**Tuning the mean nearest-neighbour distance of SiGe (zinc blende) by strain along [111] under uniaxial stress**

For SiGe (zinc blende), we seek the strain along [111] under uniaxial stress at which the mean nearest-neighbour distance equals 2.3754 Å within 0.0009 Å, using LDA calculations in CP2K. For reference, the available settings are -2, -1, 0, +1 and +2 %, and no others.

The search starts at 0 %, with a result of 2.3735 Å. It is known that stretching a crystal usually moves its atoms apart. With the current value too low, the next setting to try is +1 %, which yields 2.3758 Å. That is close enough to the target of 2.3754 Å, and the search stops here. Between the runs made, 2.3754 Å is reached at about +0.83 %, according to an interpolation.